Selecting among crystals that contain gold by their density

Which of 11 crystals that contain gold has a density of 2.900 g/cm³, within 0.300 g/cm³? The density was calculated for one candidate at a time with SevenNet-l3i5 in SevenNet. Each candidate is listed below together with its known mean atomic mass.

| candidate | mean atomic mass (u) |
|---|---|
| InAuAsCl (Pmn2_1) | 105.54 |
| InAu2PdSn4 (P2/m) | 136.25 |
| Ni2AuSn (Ama2) | 108.27 |
| ZnAu2GeSe2S2 (Fmm2) | 94.25 |
| Cd2AgAuBi2 (R3m) | 157.94 |
| ZrAu2 (I4/mmm) | 161.72 |
| Ca6MgAu (C2/m) | 57.72 |
| AuPt (R-3m) | 196.03 |
| InAuPd3 (Cm) | 126.21 |
| Au4Si3Ge3 (P-6m2) | 109.00 |
| CeAuSn (P6_3mc) | 151.93 |

In earlier results for crystals that contain gold, crystals with a higher mean atomic mass have mostly shown a higher density. This observation is used to choose among the candidates.

The value obtained for Ni2AuSn, the starting candidate, is 11.782 g/cm³.

The next candidate is ZnAu2GeSe2S2, selected for its lower mean atomic mass of 94.25 u, since the previous value was too high. Its result is 6.551 g/cm³.

The value lies above the target. Ca6MgAu, whose mean atomic mass is lower at 57.72 u, is therefore calculated next and gives 2.773 g/cm³.

This crystal meets the target within the tolerance and is the one sought.